The aim is to locate the biaxial strain in the (001) plane for which AlAs (zinc blende) has an in-plane stress of -1.7 GPa, accurate to 0.2 GPa, and UPET calculations at the PET-OMat-S level serve this purpose. In practice this question can only be addressed at -1.5, -0.75, +0.75 and +1.5 %, since these are the only settings at which runs are possible.

The first run, at +1.5 %, gives 1.5 GPa.
The result so far was too high, and since more stretching needs more tensile stress, the next run used -0.75 %, which gave -0.8 GPa.
On a linear estimate the target lies at about -1.63 %, and at -1.5 %, the nearest setting available, one obtains -1.7 GPa.
This lies within the tolerance, and the search ended there.